Question: which of 11 crystals of space group P4/mmm that contain carbon has a density of states near the Fermi level of 0.12 states/eV per atom, within 0.01 states/eV per atom? The density of states near the Fermi level is calculated one candidate at a time with LDA in Quantum ESPRESSO. Each candidate's volume per atom is already known from earlier calculations, as listed below.

| candidate | volume per atom (Å³) |
|---|---|
| Ti2CN | 9.4 |
| TiTaC2 | 10.3 |
| HfTaC2 | 11.3 |
| NbWCN | 10.3 |
| Hf2CN | 11.6 |
| ZrHfSiC | 15.3 |
| TiCrCN | 8.8 |
| YMg2SbC | 18.6 |
| TiSiCN | 9.0 |
| ZrTaC2 | 11.5 |
| TiTaCN | 10.0 |

In earlier results for crystals of space group P4/mmm that contain carbon, volume per atom and density of states near the Fermi level mostly move in opposite directions: a larger volume per atom goes with a lower density of states near the Fermi level. The next candidate is chosen on that basis.

1. The search starts at NbWCN, which gives a density of states near the Fermi level of 0.54 states/eV per atom.
2. Above target. Next is YMg2SbC, with a larger volume per atom of 18.6 Å³: 0.12 states/eV per atom.

This crystal matches the target within the tolerance, which ends the search after two runs.